**Finding the strain along [001] under uniaxial stress that sets the band gap of YScInN3 (Imm2)**

For YScInN3 (Imm2), we search for the strain along [001] under uniaxial stress that gives a band gap of 1.415 eV within 0.005 eV. The runs use MS2 in VASP. Calculations are available only at -1.5, -0.75, 0, +0.75 and +1.5 %.

At −1.5 %, the result is 1.484 eV.

The search began at an end of the available settings. That result exceeds the target. The next candidate is 0 %, on the only side left. It yields 1.444 eV.

A straight line through the last two points meets the target near +1.09 %. We take +0.75 %, the nearest setting, which gives 1.415 eV.

The tolerance is met, and the search ends here.